A crystal with a chosen minimum direct gap from among crystals that contain fluorine

Using GPAW with r2SCAN+D3(BJ), we calculate the minimum direct gap of 11 crystals that contain fluorine, one at a time, until one reaches 1.7 eV within 0.2 eV. Structural relaxation was done separately, with PBEsol. We list the known mean atomic mass for each candidate here.

<table>
<tr><th>candidate</th><th>structure</th><th>mean atomic mass (u)</th></tr>
<tr><td>K2MgCl2F2</td><td>I4/mmm</td><td>30.2</td></tr>
<tr><td>LiPbF3</td><td>cubic perovskite</td><td>54.2</td></tr>
<tr><td>In4N3F3</td><td>C2</td><td>55.8</td></tr>
<tr><td>K2HgCl2F2</td><td>I4/mmm</td><td>55.4</td></tr>
<tr><td>CsBrF6</td><td>R-3</td><td>40.9</td></tr>
<tr><td>K2CdCl2F2</td><td>I4/mmm</td><td>42.8</td></tr>
<tr><td>Ag5Br4F</td><td>I4/mmm</td><td>87.8</td></tr>
<tr><td>CaBrF</td><td>P4/nmm</td><td>46.3</td></tr>
<tr><td>CaIF</td><td>P4/nmm</td><td>62.0</td></tr>
<tr><td>CaLiAlF6</td><td>P312</td><td>20.9</td></tr>
<tr><td>HgF2</td><td>fluorite</td><td>79.5</td></tr>
</table>

Among crystals that contain fluorine, a higher mean atomic mass has mostly gone with a smaller minimum direct gap in earlier results. We use this to pick candidates. We start with CsBrF6, which gives 4.3 eV. To bring the value down, the search moves to a higher mean atomic mass and takes CaIF (62.0 u), which gives 4.8 eV. The result for CaIF breaks the rule of thumb, a reminder that the mean atomic mass is not the only factor. The search continues. To bring the value down, the search moves to a higher mean atomic mass and takes Ag5Br4F (87.8 u), which gives 1.6 eV. The search ends here, since this crystal is the one that matches 1.7 eV.